It was to be determined which of 12 crystals that contain nitrogen has a density of 12.9 g/cm³ within 0.3 g/cm³. Candidates were calculated one after the other using VASP at the PBEsol level. The table below gives the previously known mean atomic mass of each candidate.

| candidate | mean atomic mass (u) |
|---|---|
| Sc2AlInN4 (P3m1) | 35.97 |
| Ga3InN4 (P4/mmm) | 47.50 |
| TlAu3IN (P3m1) | 156.03 |
| MgGe2PbN4 (Cm) | 54.10 |
| Hf2CrN3 (C2/c) | 75.17 |
| HfNbWN3 (Imm2) | 82.88 |
| BiSbN2O (Cc) | 74.95 |
| Al2Ga4SbN5 (Pm) | 43.72 |
| ZrMoN2 (C2/m) | 53.80 |
| Zr5MoN6 (P-6m2) | 53.01 |
| Ta3NbN4 (Pmm2) | 86.47 |
| Zr2HfTiN4 (P2/m) | 58.10 |

For crystals that contain nitrogen, it was found earlier that the density is mostly higher where the mean atomic mass is higher. This trend is used in selecting candidates.

1. The calculations began with Hf2CrN3, whose density came out as 11.8 g/cm³.
2. Since the last result was too low, a candidate with a higher mean atomic mass was taken. For Ta3NbN4 (86.47 u), 13.7 g/cm³ was obtained.
3. A linear estimate from the last two results indicated a mean atomic mass of about 81.71 u. The nearest remaining candidate, HfNbWN3 (82.88 u), yielded 12.9 g/cm³.

The target of 12.9 g/cm³ is thus met within the tolerance, and the search is concluded after three runs.